This section looks for the biaxial strain in the (001) plane at which the volume per atom of K2Ag2TeSe (P4mm) is 26.94 Å³, within 0.04 Å³. All runs use PBEsol in VASP. Calculations can be carried out only at the following settings: -1, 0, +1 and +2 %.

A first run at 0 % yields 27.24 Å³. At this stage the value is too high. Given that stretching a crystal usually gives it more volume, -1 % is the setting to try next, and it gives 26.96 Å³. That result lies within the tolerance, so the search stops here after two runs.